The question is at which strain along [100] under uniaxial stress the band gap of Mg2Zn3O5 (Imm2) reaches 1.49 eV, within 0.01 eV. I answered it with PBEsol calculations in VASP 6.6.1. At the moment the only settings I can compute are -4.5, -3, -1.5 and 0 %.

At -4.5 %, the first result is 1.42 eV.

Since the first run already used a setting at the end of the range, there was nowhere to go but back. Its value had been too low. I moved to -3 %. That run gives 1.46 eV.

A straight line through the last two runs reaches the target at about -1.9 %. The nearest available setting is -1.5 %, which gives 1.49 eV.

This is close enough to 1.49 eV. The search ends after three runs.

Below are all the runs I just described, in the order they were made.

```
strain (%)  band gap (eV)
-4.5                 1.42
-3                   1.46
-1.5                 1.49
```